The aim is to find the strain along [001] under uniaxial stress at which HfTiO4 (I4_1md) has a minimum direct gap of 2.475 eV to within 0.008 eV, using PBEsol in SIESTA. Before the calculations, the structures were relaxed using HSE06. We can carry out calculations at 0, +1.2, +2.4 and +3.6 %, and at no other settings.

A first calculation at 0 % yields 2.527 eV. Starting from an extreme setting gave a value above the target. That leaves only the settings on one side, and +1.2 % comes next, at 2.472 eV.

Close enough to 2.475 eV, so the search is complete. Between the runs, an exact 2.475 eV corresponds to roughly +1.13 %.